Status of the search among crystals that contain indium for a wanted shear modulus

The question is which of 9 crystals that contain indium has a shear modulus of 40.5 GPa, within 2.0 GPa. I answer it by calculating the candidates one after another with PBEsol in VASP 6.6.1.

I start from earlier calculations, which give the formation energy for every candidate:

```json
[
  {"candidate": "InNi3N (Pm-3m)", "formation energy (eV/atom)": -0.19},
  {"candidate": "GaInTe5 (I-4)", "formation energy (eV/atom)": -0.20},
  {"candidate": "AlIn5As3P3 (P3m1)", "formation energy (eV/atom)": -0.23},
  {"candidate": "AlGaInSb3 (Imm2)", "formation energy (eV/atom)": -0.08},
  {"candidate": "In4SbAs2P (P3m1)", "formation energy (eV/atom)": -0.13},
  {"candidate": "Al2In2SbAsP2 (Pm)", "formation energy (eV/atom)": -0.23},
  {"candidate": "Al2InAs2P (I-4m2)", "formation energy (eV/atom)": -0.37},
  {"candidate": "ScAl2In3N6 (C2/m)", "formation energy (eV/atom)": -0.62},
  {"candidate": "SrMg2ZnIn (I4mm)", "formation energy (eV/atom)": -0.23}
]
```

Among crystals that contain indium, earlier results show that a higher formation energy mostly goes with a lower shear modulus. I let this guide which candidate to try.

Starting with ScAl2In3N6, I get 123.6 GPa for the shear modulus.

The value is above the target. I therefore chose AlIn5As3P3, with its higher formation energy of -0.23 eV/atom, and got 31.4 GPa.

The value is below the target. I therefore chose Al2InAs2P, with its lower formation energy of -0.37 eV/atom, and got 35.7 GPa.

After three runs, I have not found the crystal I was looking for. From the results so far and the rule behind the search, it should have a formation energy between -0.62 eV/atom and -0.37 eV/atom, but none of the candidates I have not yet tried falls in that range. The closest result was that of Al2InAs2P, at 35.7 GPa.